# Finding the number of layers at which MoSe2 (P6_3/mmc) reaches a target ionisation energy

This section asks which number of layers gives MoSe2 (P6_3/mmc) an ionisation energy of 5.501 eV, within 0.020 eV, and answers it with LDA calculations in SIESTA. Before these calculations, the structures were relaxed with rev-vdW-DF2. Calculations can be done at 1, 2, 3 and 4 layers and at no other setting.

Starting at 4 layers, the result is 5.383 eV.

A value that is too low at the outermost setting leaves a single direction open. The search therefore continues with 3 layers and obtains 5.413 eV.

The last change went the right way without reaching the target. Continuing to 1 layer gives 5.747 eV.

Since the target falls between the results at 1 layer and 3 layers, a run at 2 layers, which lies between the two, comes next and gives 5.493 eV.

With this value the target of 5.501 eV is met, and no further run is needed.

For reference, the runs are listed below in the sequence in which they were performed.

| layers | ionisation energy (eV) |
|---|---|
| 4 | 5.383 |
| 3 | 5.413 |
| 1 | 5.747 |
| 2 | 5.493 |